## Tuning the strain normal to the plane of VPt2Si3 (Pmc2_1) by biaxial strain in the (001) plane

The aim is to find the biaxial strain in the (001) plane that gives VPt2Si3 (Pmc2_1) a strain normal to the plane of -0.80 %, to within 0.20 %. Runs with PBEsol in SIESTA 5.4.2 settle the question. Runs are available only at the following settings: -2.4, -1.2, +1.2 and +2.4 %.

Starting at +2.4 %, the calculation gives -1.59 %. The value so far is too low. Since a crystal that is stretched in a plane usually gets thinner across it, the next setting to try is +1.2 %, and it gives -0.82 %. This result is close enough to the target of -0.80 %, and the search stops after two runs.